### Finding the share of Si replaced by Ge that gives Si3N4 (I-43d) a target density

Using CP2K at the LDA level, we searched for the share of Si replaced by Ge giving Si3N4 (I-43d) a density of 6.01 g/cm³, within 0.10 g/cm³. The settings open to us are limited to 0, 16.7, 50, 83.3 and 100 %.

The first run, at 0 %, gives 3.54 g/cm³. The opening run used the end setting and fell short. Only one side of the range is left to try, so the next run uses 50 %, giving 4.85 g/cm³. Linearly, the target should lie near 94 %. The closest setting available is 100 %, and it gives 5.97 g/cm³. That is within the tolerance of the target, so the search stops here.